We look for the biaxial strain in the (001) plane at which Ta2O5 (Cmmm) has a volume per atom of 13.68 Å³, within 0.03 Å³. The runs use PBEsol in VASP. We can only run the calculations at -1, -0.5, 0, +0.5 and +1 %.

The first run, at 0 %, gives 13.82 Å³. The value so far is too high. Since stretching a crystal usually gives it more volume, the next setting is -1 %. It gives 13.56 Å³.

A straight line through the last two points gives about -0.54 %. The nearest available setting is -0.5 %. It yields 13.69 Å³. That is close enough to 13.68 Å³. The search stops after three runs.

Below is the full list of runs, in the order they were made.

| strain (%) | volume per atom (Å³) |
|---|---|
| 0 | 13.82 |
| -1 | 13.56 |
| -0.5 | 13.69 |